Objective: the biaxial strain in the (0001) plane at which Pb5Te2S3 (R-3m) has a volume per atom of 28.938 Å³, to within 0.040 Å³. Method: PBEsol as implemented in VASP. Calculations are available only at the following settings: -1.6, -0.8, 0, +0.8 and +1.6 %.

Starting at 0 %, the calculation returns 28.557 Å³. The result so far is too low. Given that stretching a crystal usually gives it more volume, +0.8 % is chosen next and yields 28.758 Å³. A straight line through the last two runs reaches the target at about +1.52 %. The nearest available setting, +1.6 %, gives 28.952 Å³. The target of 28.938 Å³ is thus reached within tolerance after three runs.